We set out to find which pressure gives CaSi (Cmcm) a minimum optical phonon frequency of 173.46 cm⁻¹, within 1.00 cm⁻¹, by calculating with PBEsol in VASP 6.6.1. Any answer has to come from a short list, since runs are available at 0, 2, 4, 6 and 8 GPa and nowhere in between.

We begin at 0 GPa, which yields 151.01 cm⁻¹. The search began at an extreme setting, and the result came out too low. That leaves settings on one side only. Trying 2 GPa next gives 157.64 cm⁻¹. A straight line through the last two runs reaches the target at about 6.8 GPa. The nearest available setting is 6 GPa, which gives 168.71 cm⁻¹. A linear estimate from the last two runs points to roughly 7.7 GPa, so the next run is at 8 GPa, the nearest available, giving 173.05 cm⁻¹. This falls within the tolerance of the target, and the search ends after four runs.